### Finding the strain along [001] under uniaxial stress that gives WSi2 (I4/mmm) a chosen volume per atom

We want the strain along [001] under uniaxial stress at which WSi2 (I4/mmm) has a volume per atom of 13.575 Å³. A deviation of up to 0.020 Å³ is acceptable. The calculations use PBE in VASP. Only the settings -3.6, -2.4, -1.2 and 0 % are open to us.

The starting point is 0 %. There the value is 13.676 Å³. At this point the value is too high. A known fact helps here: stretching a crystal usually gives it more volume. It points the search toward -1.2 %. The value for -1.2 % is 13.570 Å³. This meets the target within the tolerance. The search took two runs.